**Adjustment of the volume per atom of GaAl3N4 (Pm) through the strain along [100] under uniaxial stress**

The question addressed here is which strain along [100] under uniaxial stress yields a volume per atom of 10.886 Å³ for GaAl3N4 (Pm), within 0.010 Å³. It is answered by PET-OMAD-S calculations in UPET 0.3.1. Only the settings 0, +1.2, +2.4 and +3.6 % could be sampled in the runs.

The search is started at 0 %, which yields 10.697 Å³.

Because stretching a crystal usually gives it more volume, and the current value is too low, the search was moved to +1.2 %. There, 10.761 Å³ was obtained.

A linear estimate from the last two runs places the target at about +3.5 %. The calculation is therefore performed at +3.6 %, the closest available setting, and yields 10.890 Å³.

The target value, 10.886 Å³, is thus reached within the tolerance, and the search was stopped.